Problem: find the pressure for which the Fermi velocity of LiRh2As (Heusler) is 2.991 ×10⁵ m/s, within 0.020 ×10⁵ m/s. Method: calculations with PBEsol, carried out in FLEUR. Calculations can only be carried out at the following settings: 0, 3, 6 and 12 GPa.

A first run is made at 0 GPa, and it gives 2.876 ×10⁵ m/s. Next comes 6 GPa, which gives 3.037 ×10⁵ m/s. It is chosen because the first run, made at the extreme setting, gave a value that was too low, so only settings on the opposite side are left to try. The linear estimate from the last two runs is about 4.3 GPa. The closest setting we can use is 3 GPa, and there the result is 2.961 ×10⁵ m/s. Since 3 GPa and 6 GPa are neighbouring settings whose results enclose the target of 2.991 ×10⁵ m/s, and neither result falls within the tolerance, no available setting meets the target. We report 3 GPa, which comes closest with 2.961 ×10⁵ m/s. A straight line between the two results puts the target at about 4.2 GPa.